Which of 10 crystals of four elements has an effective hole mass of 1.3 mₑ, within 0.1 mₑ? The effective hole mass is calculated with LDA in GPAW 26.7.0, one candidate at a time. For each candidate, the band gap is known from earlier work. The table collects these results.

| candidate | structure | band gap (eV) |
|---|---|---|
| Sc3AlInN5 | Imm2 | 0.746 |
| Mg2SiGeN4 | P2_1 | 3.673 |
| SiGeSnN4 | P2_1/m | 1.882 |
| Mg6Te2SeS3 | P3m1 | 1.336 |
| Mg2Cd2SeS3 | Pmm2 | 1.560 |
| LiAl2AgS4 | I-4 | 2.731 |
| AlGa2InAs4 | Cm | 0.480 |
| Zr2HfTiO8 | Pmm2 | 2.734 |
| Sr3Ti2SnO9 | P-3m1 | 2.637 |
| Sc2AlIn3N6 | C2/m | 2.186 |

Earlier work on crystals of four elements shows a trend. A larger band gap mostly comes with a larger effective hole mass. The next candidate is chosen with this in mind.

The first candidate is LiAl2AgS4. Its effective hole mass comes out at 1.6 mₑ. This is too high. So a crystal with a smaller band gap is next: Sc2AlIn3N6, with a band gap of 2.186 eV. It gives 0.5 mₑ. The last two results define a straight line. It meets the target at a band gap of about 2.582 eV. Sr3Ti2SnO9, at 2.637 eV, is nearest among those left. It yields 1.1 mₑ. No crystal was found. The window for the band gap was 2.637 eV to 2.731 eV. This window follows from the data and from the rule behind the search. None of the untried candidates falls inside it. The closest result was 1.1 mₑ, for Sr3Ti2SnO9.